Strain along [0001] under uniaxial stress and the band gap of Cd2SiGeO6 (R3)

The goal is the strain along [0001] under uniaxial stress at which Cd2SiGeO6 (R3) has a band gap of 1.771 eV, to within 0.010 eV. Runs use PBEsol in CP2K. Only the settings 0, +0.8, +1.6 and +2.4 % are available for runs.

The first run, at 0 %, gives 1.794 eV. +0.8 % is tried next and gives 1.745 eV. It was the only direction left, because the first run used an extreme setting and its value was too high. Neither 0 % nor +0.8 % gives a result within the tolerance, although the target 1.771 eV lies between them and no setting lies in between. Of the two, 0 % is closer, with 1.794 eV. A linear estimate places the target at about +0.38 %.